Finding the pressure that gives H4C5 (P2_1/c) its desired band gap

The aim here is to find the pressure at which H4C5 (P2_1/c) attains a band gap of 2.88 eV, to within 0.01 eV. The answer comes from calculations with rVV10, run in VASP 6.6.1. Calculations are available only at the following settings: 0, 0.5, 1 and 1.5 GPa.

At 1 GPa, the starting point, the calculation returns 2.83 eV.

The result is too low. To learn which way the value moves, a second calculation is made at 0.5 GPa, which returns 2.88 eV. That is close enough to the target of 2.88 eV, so the search stops after two runs.